Determination of the biaxial strain in the (0001) plane that gave Ta3AlC2 (P6_3/mmc) the wanted density of states near the Fermi level

Calculations with PBE in SIESTA 5.4.2 were run to find the biaxial strain in the (0001) plane that brought the density of states near the Fermi level of Ta3AlC2 (P6_3/mmc) to 0.193 states/eV per atom within 0.004 states/eV per atom. The crystal structures had been relaxed with PBEsol beforehand. Runs were possible only at -1, 0, +1 and +2 %.

The starting point was +1 %. The result was 0.224 states/eV per atom. The first value was above the target. A probe at +2 % was made next and yielded 0.261 states/eV per atom. A straight-line estimate through the last two results gave roughly +0.2 %. Rounded to the nearest available setting, 0 %, this yielded 0.195 states/eV per atom. This was within the tolerance, and the search ended after three runs.